### Finding the biaxial strain in the (001) plane at which Mg3ZnO4 (I4/mmm) reaches a set volume per atom

Using PBE in VASP 6.6.1, runs at several settings of biaxial strain in the (001) plane are made until the volume per atom of Mg3ZnO4 (I4/mmm) lies within 0.02 Å³ of 10.16 Å³. Runs can be done only at 0, +1.2, +2.4 and +3.6 %.

The first run, at 0 %, gives 9.73 Å³.

So far the result is too low, and stretching a crystal usually gives it more volume. This points to +1.2 % as the next setting. It gives 9.87 Å³.

By a linear estimate from the last two runs, the target lies near +3.7 %. The closest setting available, +3.6 %, gives 10.17 Å³.

Since this lies within the tolerance of the target value, no further runs are needed.

The table below collects every run from the steps above, in the order they were carried out.

| strain (%) | volume per atom (Å³) |
|---|---|
| 0 | 9.73 |
| 1.2 | 9.87 |
| 3.6 | 10.17 |